The aim of this series of runs is to find the strain along [100] under uniaxial stress at which the volume per atom of Si3Ge3Sn2 (Cm) reaches 24.909 Å³, within 0.030 Å³. Each run is a GFN1-xTB calculation in tblite. Because runs are possible only at -2.4, -1.2, 0, +1.2 and +2.4 %, any setting outside this list lies beyond what the data set can address.

The first run, at -2.4 %, gives 24.783 Å³. The value so far was too low, and since stretching a crystal usually gives it more volume, the search moved to 0 %, which gave 25.055 Å³.

A linear estimate from the last two runs places the target near -1.3 %, so the next run is made at the nearest available setting, -1.2 %. It yields 24.916 Å³. The result falls within the tolerance around the target 24.909 Å³, which ended the search after three runs.